### Finding a crystal with a given formation energy among crystals of space group Cm that contain phosphorus

Using the unnamed code with PBE, we calculate the formation energy of 11 crystals of space group Cm that contain phosphorus one at a time, until one reaches -0.488 eV/atom within 0.020 eV/atom.

For each candidate, the volume per atom from earlier calculations is as follows.

```
candidate      volume per atom (Å³)
TaNb2P3                      15.966
In4SbAsP2                    29.581
Al2B3P2N3                    10.221
Cd2Sn2AsP3                   27.106
In4BiSbP2                    32.085
Al2SbP                       25.066
Ga2AsP                       22.222
Al2Ga2AsP3                   21.525
Al3Ga2InP6                   21.700
AlGa2In2As2P3                24.035
Al5Sb2As2P                   25.364
```

Earlier results for crystals of space group Cm that contain phosphorus show that those with a larger volume per atom mostly have a higher formation energy. This guides the choice of candidates. A first run on Cd2Sn2AsP3 yields -0.098 eV/atom. Too high. Moving to a smaller volume per atom, we try TaNb2P3 (15.966 Å³) and get -1.013 eV/atom. The linear estimate from the last two results is a volume per atom of about 22.358 Å³. Ga2AsP, with 22.222 Å³, is nearest among those left and gives -0.386 eV/atom. A linear estimate based on the last two results gives a volume per atom of about 21.204 Å³. Of the remaining crystals, Al2Ga2AsP3 is closest at 21.525 Å³, and its result is -0.503 eV/atom. Here the search ends, since this is the crystal that was looked for.